What pressure puts the change in volume per atom of WMoP2I2 (P-6m2) at -3.212 %? Within 0.400 % is good enough. We try settings one by one with PBE+D3(BJ) in VASP 6.6.1. We can't pick any setting we like. We can run at 2, 4, 6 and 8 GPa, and only there.

Let's begin at 8 GPa. We get -7.584 %. The first run used the extreme setting. Its value came out too low. That leaves one direction. We try 4 GPa and get -4.325 %.

A linear estimate from the last two runs says about 2.6 GPa. Closest available is 2 GPa. It gives -2.352 %. No setting hits the target. -3.212 % falls between the results of 2 GPa and 4 GPa, which are neighbours. Both miss the tolerance. 2 GPa comes closest, at -2.352 %. Drawing a line between them, we would hit the target near 2.9 GPa.